The goal is to find, among 12 crystals of space group Cm, one with a minimum direct gap of 1.800 eV ± 0.090 eV. Each candidate is calculated with r2SCAN in VASP 6.6.1. The mean nearest-neighbour distance of each candidate is known from earlier calculations:

```json
[
  {"candidate": "Y3Sc2BN6", "mean nearest-neighbour distance (Å)": 2.0151},
  {"candidate": "NaGaHg2Se3S", "mean nearest-neighbour distance (Å)": 2.4603},
  {"candidate": "Al3GaP4", "mean nearest-neighbour distance (Å)": 2.3668},
  {"candidate": "AlGaIn2Sb3As", "mean nearest-neighbour distance (Å)": 2.6079},
  {"candidate": "NaLiY2S4", "mean nearest-neighbour distance (Å)": 2.6799},
  {"candidate": "Y2AlBN4", "mean nearest-neighbour distance (Å)": 1.7722},
  {"candidate": "Hf2Ti2SeS7", "mean nearest-neighbour distance (Å)": 2.4338},
  {"candidate": "TiSn3Se4S4", "mean nearest-neighbour distance (Å)": 2.5516},
  {"candidate": "ZrHfSi2O8", "mean nearest-neighbour distance (Å)": 1.7456},
  {"candidate": "ZnBeTeS", "mean nearest-neighbour distance (Å)": 2.2678},
  {"candidate": "Ga6AsP5", "mean nearest-neighbour distance (Å)": 2.3650},
  {"candidate": "Ge5Te4S", "mean nearest-neighbour distance (Å)": 2.7032}
]
```

The choice of candidate follows a trend seen in earlier results for crystals of space group Cm: a larger mean nearest-neighbour distance mostly comes with a smaller minimum direct gap.

The search begins with TiSn3Se4S4, whose minimum direct gap is 0.456 eV.

Too low. The next candidate, ZnBeTeS, has a smaller mean nearest-neighbour distance of 2.2678 Å and gives 2.244 eV.

A straight line through the last two results puts the target at a mean nearest-neighbour distance of about 2.3383 Å. Of the remaining candidates, Ga6AsP5 comes nearest (2.3650 Å) and gives 1.822 eV.

With this result, the sought crystal is found and the search is complete.